# A search among crystals of four elements for a given effective hole mass

Among 14 crystals of four elements, we look for an effective hole mass of 2.3 mₑ, within 0.1 mₑ, and run WC in Quantum ESPRESSO on one candidate at a time. We take the crystal structures as relaxed with PBEsol and do not relax them again. The table below lists the minimum direct gap of every candidate from earlier calculations.

```
candidate          minimum direct gap (eV)
Li2TaSbO6 (R-3)                      3.438
BaSrTi2O6 (P4mm)                     2.215
Cd5HgSe3S3 (Cm)                      0.361
YGa4InN6 (P3m1)                      0.713
ScAlGaN3 (I4mm)                      0.771
Rb2BrClO6 (Cm)                       3.876
K2Ag2TeSe (P4mm)                     0.522
TiPbTeO2 (P4mm)                      0.748
ZnCd2SeS2 (P3m1)                     0.538
AlGa2As2P (I-4m2)                    1.214
ZnCdSn2O6 (R3)                       1.244
Y2SiGeO7 (Cm)                        4.469
Sr2SiCN4 (C2/m)                      1.648
LuYAl2O6 (P4/mmm)                    3.575
```

Earlier results for crystals of four elements show that those with a larger minimum direct gap mostly have a larger effective hole mass. This guides the choice of candidates.

ZnCd2SeS2 comes first and gives 0.2 mₑ. The result falls short of the target. We therefore pick LuYAl2O6, whose minimum direct gap is larger at 3.575 eV, and obtain 0.7 mₑ. Since the value lies below the target, we choose a larger minimum direct gap and calculate Y2SiGeO7 (4.469 eV), which gives 2.9 mₑ. From a linear estimate, the target lies at a minimum direct gap of about 4.225 eV. Among the candidates left, Rb2BrClO6 is closest with 3.876 eV, giving 2.3 mₑ. That matches the target of 2.3 mₑ, and the search stops after four runs.